This search covers 11 crystals that contain iodine. The target band gap is 4.381 eV, within 0.100 eV. Candidates are calculated one after the other with PBE+D3 in VASP 6.6.1. The structures used here come from a relaxation with PBE+D3(BJ). That step came first.

Known mean atomic mass of the candidates:

| candidate | structure | mean atomic mass (u) |
|---|---|---|
| LiInI2Br2 | P2/m | 89.23 |
| Au2IBr | Amm2 | 150.19 |
| CuAuICl | Pmm2 | 105.72 |
| Mg2CdHgI8 | Pm | 114.73 |
| LiAuICl | Pmm2 | 91.56 |
| SrIF | P4/nmm | 77.84 |
| MgCdI4 | P2_1/m | 107.39 |
| In2PI | R3m | 96.88 |
| CaMg2I6 | C2/m | 94.45 |
| CdGeI6 | P312 | 118.31 |
| NaAuICl | Pmm2 | 95.58 |

The choice uses a trend seen before in crystals that contain iodine. Crystals of this kind with a higher mean atomic mass mostly have a smaller band gap.

Start with LiAuICl. The run gives 1.272 eV.

Below the target. Next candidate: SrIF, with a lower mean atomic mass of 77.84 u. Result: 4.377 eV.

It meets the target of 4.381 eV within the tolerance. The search stops after two runs.